**Finding the biaxial strain in the (0001) plane at which Si3N4 (P6_3/m) reaches a given in-plane stress**

At which biaxial strain in the (0001) plane does the in-plane stress of Si3N4 (P6_3/m) come to 12.45 GPa, to within 1.00 GPa? We answer this question with PBEsol calculations in VASP 6.6.1. Calculations are available only at the following settings: -2.4, -1.2, +1.2 and +2.4 %.

At +1.2 %, the initial run gives 6.46 GPa. We know from physics that more stretching needs more tensile stress. With the present value too low, the appropriate next setting is +2.4 %, and the calculation there gives 12.56 GPa. This agrees with the target within the tolerance, and the search concludes.